Goal: find the strain along [1-100] under uniaxial stress at which the density of GaIn3Se4 (P3m1) reaches 5.26 g/cm³, within 0.01 g/cm³. Calculations with MACE-MPA-0+D3(BJ) in MACE. We can compute at -2, -1, 0, +1 and +2 %, and at no setting in between.

The first calculation, at -2 %, returns 5.29 g/cm³. As stretching a crystal usually lowers its density, a value that is too high calls for a step toward 0 %. That run gives 5.23 g/cm³.

A straight line through the last two runs reaches the target near -1.0 %. Nearest available setting -1 % gives 5.26 g/cm³. This result is close enough to 5.26 g/cm³, and the search ends.